Goal: a volume per atom of 13.497 Å³ for SiO2 (P6_222), within 0.030 Å³, set by biaxial strain in the (0001) plane. All runs are PBEsol calculations in the unnamed plane-wave code. Calculations can be set up at -2.4, -1.2, 0, +1.2 and +2.4 % and at no other settings.

At +1.2 %, the result is 13.932 Å³.
The value is too high. Since stretching a crystal usually gives it more volume, the next run uses 0 %, which gives 13.804 Å³.
A straight-line estimate gives about -2.9 %. The nearest setting, -2.4 %, yields 13.516 Å³.
The result lies within the tolerance, and no further runs are needed.